In this example we have 12 crystals that contain oxygen and want to find one whose density is 6.1 g/cm³, within 0.2 g/cm³. The density is calculated for one candidate at a time, using HSE06 in VASP. We already know the mean atomic mass for all candidates, and it is listed below.

<table>
<tr><th>candidate</th><th>mean atomic mass (u)</th></tr>
<tr><td>TaNO (P2_1/c)</td><td>70.32</td></tr>
<tr><td>SnO2 (P6_3/mmc)</td><td>50.24</td></tr>
<tr><td>Li2Ga2TeO3 (C2)</td><td>41.12</td></tr>
<tr><td>BaTiO3 (R3m)</td><td>46.64</td></tr>
<tr><td>TaNbIn2O8 (P2)</td><td>52.62</td></tr>
<tr><td>TiGeO4 (I-4m2)</td><td>30.75</td></tr>
<tr><td>Zn5CdO6 (R32)</td><td>44.61</td></tr>
<tr><td>LaAlO3 (cubic perovskite)</td><td>42.78</td></tr>
<tr><td>SrZrO3 (I4/mcm)</td><td>45.37</td></tr>
<tr><td>SiSn3O8 (P3m1)</td><td>42.68</td></tr>
<tr><td>ScAuO2 (R-3m)</td><td>68.48</td></tr>
<tr><td>AlIn3O4 (Amm2)</td><td>54.43</td></tr>
</table>

A helpful pattern comes from earlier results for crystals that contain oxygen: when the mean atomic mass is higher, the density is mostly higher too. We use this to decide where to look. To get started, we calculate TaNbIn2O8 and obtain 7.2 g/cm³. Since the result is too high, the next candidate should have a lower mean atomic mass. BaTiO3, at 46.64 u, gives 6.0 g/cm³. So this is the crystal we were looking for, with a result close enough to 6.1 g/cm³. The search took two runs.